**Dependence of the density of MgF2 (rutile) on the biaxial strain in the (001) plane and search for a target value**

The aim is to identify the biaxial strain in the (001) plane for which the density of MgF2 (rutile) equals 2.93 g/cm³ to within 0.01 g/cm³. This is addressed by calculations with MACE at the MACE-MPA-0 level. The settings accessible to the calculations are restricted to -2, -1, 0, +1 and +2 %.

A first run at 0 % gives 3.02 g/cm³.

The last value was found to be too high. This points to the side of +2 %, because stretching a crystal usually lowers its density, and a value of 2.93 g/cm³ was obtained with that setting. The result therefore agrees with the target of 2.93 g/cm³ within the tolerance, so no further runs were made. In total, two runs were required.